At which share of Cs replaced by K does the density of Cs3GaCl6 (Fm-3m) reach 2.945 g/cm³, within 0.050 g/cm³? Calculations with PBEsol in VASP answer this. Only the settings 0, 33.3, 66.7 and 100 % are available for calculation.

A first calculation at 0 % yields 3.343 g/cm³.

The search starts at an extreme setting, and the value there is too high. That leaves only one direction to go. Setting 66.7 % comes next and yields 2.474 g/cm³.

A linear estimate from the last two results points to about 31 %. We run the closest setting, 33.3 %, and get 2.912 g/cm³.

That meets the target of 2.945 g/cm³ within the tolerance, so no further runs are needed.

For reference, the table gathers all of these runs in the order they happened.

```json
[
  {"share replaced (%)": 0, "density (g/cm³)": 3.343},
  {"share replaced (%)": 66.7, "density (g/cm³)": 2.474},
  {"share replaced (%)": 33.3, "density (g/cm³)": 2.912}
]
```